For Cu3Rh (Cmmm), I determine with PET-OMat-S calculations in UPET 0.3.1 the share of Cu replaced by Ag at which the volume per atom comes to 16.8 Å³ within 0.2 Å³. Calculations were feasible at 0, 33.3, 66.7 and 100 % and at no other setting.

At 33.3 %, the first calculation yields 14.0 Å³. This is too low, and a single run does not show which direction to take, so I run a second calculation at 100 %. It gives 16.7 Å³. With 16.7 Å³ at 100 %, the target of 16.8 Å³ is reached after two runs.